### Strain along [001] under uniaxial stress as a handle on the uniaxial stress of Sn5O6 (P2_1/c)

Which strain along [001] under uniaxial stress gives Sn5O6 (P2_1/c) a uniaxial stress of -0.7 GPa, within 0.1 GPa? Calculations with PBE+D3(BJ) in VASP will tell us. Here the choice is fixed in advance: a run is possible at -2, -1, +1 and +2 % and at no other setting.

The first run, at +2 %, gives 1.3 GPa.

We are too high at this point. The physics helps here: more stretching needs more tensile stress. So we move to -1 %, and that gives -0.7 GPa. And that does it. At -1 % the value is -0.7 GPa, close enough to -0.7 GPa, and it took two runs.